In this example we have 12 crystals that contain boron and want to find one whose minimum direct gap is 1.89 eV, within 0.20 eV. The minimum direct gap is calculated for one candidate at a time, using HSE06@PBE in GPAW. The structures used here were not relaxed with the same method but had been relaxed beforehand with PBE. For each candidate the mean atomic mass is known in advance, as the following table shows.

```
candidate	structure	mean atomic mass (u)
NbBO4	I4_1/amd	27.95
MgCdB4C4	P2/m	22.80
Y2In3BN6	Cm	51.43
AlGaBAs3	P3m1	55.38
GaInBN3	Cm	39.56
AlIn2BN4	Cm	40.43
Al2In3BP6	Cm	49.59
KBe2BH2O3	R32	13.11
Ga3BSb4N8	Pm	51.19
CaPbB4C4	I422	33.86
Al3BN4	Pm	18.47
BP	R-3m	20.89
```

We can let earlier results guide the search. Among crystals that contain boron, those with a higher mean atomic mass have mostly shown a smaller minimum direct gap. To get started, we calculate Ga3BSb4N8 and obtain 1.41 eV. To bring the value up toward the target, we pick a crystal with a lower mean atomic mass, namely Al2In3BP6 with 49.59 u. It yields 1.30 eV. The result for Al2In3BP6 has moved away from the target, against our rule of thumb, which shows that the mean atomic mass is not all that matters. We continue the search from here. Since the result is too low, the next candidate should have a lower mean atomic mass. AlIn2BN4, at 40.43 u, gives 1.79 eV. This crystal therefore meets the target of 1.89 eV within the tolerance, and the search stops after three runs.